Searching crystals with the zinc-blende structure for a target volume per atom

The runs below search 10 crystals with the zinc-blende structure for one with a volume per atom of 10.8 Å³, within 0.7 Å³. Candidates are taken in turn, and each is calculated with RPBE+D4 in VASP 6.6.1. The known mean atomic masses of the candidates are given in the table that follows.

<table>
<tr><th>candidate</th><th>mean atomic mass (u)</th></tr>
<tr><td>GaP</td><td>50.35</td></tr>
<tr><td>CuI</td><td>95.22</td></tr>
<tr><td>HgTe</td><td>164.09</td></tr>
<tr><td>BeTe</td><td>68.31</td></tr>
<tr><td>AlN</td><td>20.49</td></tr>
<tr><td>GaN</td><td>41.87</td></tr>
<tr><td>BN</td><td>12.41</td></tr>
<tr><td>InAs</td><td>94.87</td></tr>
<tr><td>CdS</td><td>72.23</td></tr>
<tr><td>AuW</td><td>190.41</td></tr>
</table>

Among crystals with the zinc-blende structure, earlier results indicate that a higher mean atomic mass mostly goes with a larger volume per atom, so the search was steered by the mean atomic mass of each candidate. The first candidate is InAs, which gives 28.4 Å³. Being above the target, this calls for a lower mean atomic mass. The next candidate is therefore BN, whose mean atomic mass of 12.41 u leads to 5.8 Å³. According to a linear estimate based on the last two results, a mean atomic mass of about 30.65 u should meet the target. Of the remaining candidates, AlN lies closest at 20.49 u, and the calculation returns 10.3 Å³. With this the search ended, since this crystal meets the target of 10.8 Å³, after three runs in total.